The question is simple: for which biaxial strain in the (0001) plane does the band gap of MgZnO2 (P-6m2) come to 1.246 eV, within a margin of 0.020 eV? Calculations with LDA in GPAW 26.7.0 supply the answer. Any answer has to come from a short list, since runs are available at -2, -1, 0, +1 and +2 % and nowhere in between.

At 0 %, the starting point, the result is 1.326 eV. So far the value is too high, and with a single run there is no telling which direction helps. At +2 %, the second run gives 1.164 eV. If the last two results are joined by a straight line, the target lies at about +1.0 %. The nearest setting available, +1 %, gives 1.240 eV. The result is within the tolerance, so the search finishes after three runs.